Among 8 crystals of space group I4_1/amd, we look for one with a volume per atom of 11.16 Å³ within 0.90 Å³. The volume per atom is calculated for one candidate at a time with PBE+D3(BJ) in the unnamed code. The table gives the known mean atomic mass for every candidate.

\begin{tabular}{lr}
\hline
candidate & mean atomic mass (u) \\
\hline
NaI & 75 \\
Cs & 133 \\
Ge & 73 \\
Sn & 119 \\
TiO2 & 27 \\
CaC4O4 & 17 \\
As2Se & 76 \\
HfSiO4 & 45 \\
\hline
\end{tabular}

Earlier results for crystals of space group I4_1/amd show that those with a higher mean atomic mass mostly have a larger volume per atom. This guides the choice among the candidates.

For Sn, the first candidate, the volume per atom is 27.22 Å³. Too high a result calls for a lower mean atomic mass. The candidate As2Se, at 76 u, gives 21.07 Å³. This result is too high, so the next candidate should have a lower mean atomic mass. It is Ge, with a mean atomic mass of 73 u, and gives 18.56 Å³. The result is above the target. A lower mean atomic mass is chosen next: HfSiO4, with 45 u, which gives 10.91 Å³. This value is within the tolerance. The search ends with this crystal, after four runs.